Finding the pressure that gives GaAs (zinc blende) a chosen mean nearest-neighbour distance

For GaAs (zinc blende), we need the pressure at which its mean nearest-neighbour distance comes to 2.38 Å within 0.01 Å. We find it with bond-order runs in LAMMPS. Runs can only be done at 0, 2, 4 and 8 GPa.

First, at 0 GPa: 2.45 Å. The value so far is too high. Since pressure usually brings the atoms closer together, the next run uses 2 GPa, which gives 2.43 Å.

Linearly, the last two runs point to about 7.0 GPa. Running at 8 GPa, the nearest available, yields 2.38 Å. Since this falls within the tolerance, no further run is needed.